Which of 13 crystals of space group I-4 has a shear modulus of 110.3 GPa within 4.0 GPa? To answer this, the shear modulus was calculated candidate by candidate using PET-OMat-S+D3(BJ) in UPET 0.3.1. The table below lists the mean nearest-neighbour distance of each candidate as known from earlier calculations.

| candidate | mean nearest-neighbour distance (Å) |
|---|---|
| Si5GeN8 | 1.748 |
| ZnAlInSe4 | 2.450 |
| SiGeSn4C4 | 2.097 |
| Mg2SiPbP4 | 2.360 |
| MgCdSn2P4 | 2.522 |
| YPS4 | 2.168 |
| Cd5Te4Se | 2.742 |
| Ga5Sb4As | 2.563 |
| Ga4InAsP4 | 2.387 |
| ZnAl2Se4 | 2.414 |
| YGa2InN4 | 2.032 |
| Ga5AsP4 | 2.366 |
| SiGe5N8 | 1.809 |

Earlier results for crystals of space group I-4 show that those with a larger mean nearest-neighbour distance mostly have a lower shear modulus. This trend guided the choice of candidates.

The first candidate is Ga5Sb4As, with a shear modulus of 31.0 GPa. Too low. Moving to a smaller mean nearest-neighbour distance, the next candidate is YGa2InN4 (2.032 Å), which yields 50.5 GPa. The result is too low. The next candidate, Si5GeN8, has a smaller mean nearest-neighbour distance (1.748 Å) and gives 146.6 GPa. A straight line through the last two results puts the target at a mean nearest-neighbour distance of about 1.855 Å. Of the remaining candidates, SiGe5N8 (1.809 Å) comes nearest and gives 107.5 GPa. With this result within the tolerance, the search is complete. It required four runs.